**The lattice parameter c of CaMg2Sb2 (P-3m1) as a function of pressure, with a search for a target value**

For CaMg2Sb2 (P-3m1), I want the pressure that puts the lattice parameter c at 7.2491 Å, within 0.0200 Å. The runs use LDA in GPAW. I could only run the calculations at 0, 2, 4, 6 and 8 GPa.

The first run, at 0 GPa, gives 7.3578 Å. Because pressure usually shortens the lattice parameters and the current value is too high, the next setting to try is 4 GPa. It gives 7.1318 Å. A straight line through the last two runs reaches the target at about 1.9 GPa. The nearest available setting is 2 GPa, which gives 7.2361 Å. With this, the search is done. The result is within the tolerance, and it took three runs.